We sought the share of Ba replaced by Sr at which the lattice parameter c of Ba3Sc2S6 (I4/mmm) reaches 24.993 Å within 0.060 Å, using PET-MAD-S 1.6 calculations in UPET 0.3.1. Calculations are available only at the following settings: 0, 33.3, 66.7 and 100 %.

At 66.7 %, the calculation gives 24.085 Å. The value falls short of the target. To establish the direction of change, a second calculation was performed at 33.3 %, yielding 24.631 Å.

From a linear estimate based on the last two runs, the target should be reached near 11 %. The run at 0 %, the nearest available setting, gives 24.966 Å. The tolerance is thus satisfied, and the search terminates after three runs.